Using VASP 6.6.1 at the revTPSS level, I search for the biaxial strain in its plane that brings the effective hole mass of GeSnSe2 (single layer) to 0.311 mₑ, with a tolerance of 0.008 mₑ. All structures were relaxed with PBEsol prior to the calculations reported here. Calculations were feasible at 0, +1, +2 and +4 % and at no other setting.

A first calculation at 0 % results in 0.140 mₑ. I began at an extreme of the setting range and obtained a value below the target. That left settings on one side only, and I continued with +2 %, which yielded 0.196 mₑ. Moving on in the same direction to +4 %, since the last step fell short, I find 0.306 mₑ. This is close enough to 0.311 mₑ to meet the tolerance, and I stopped there.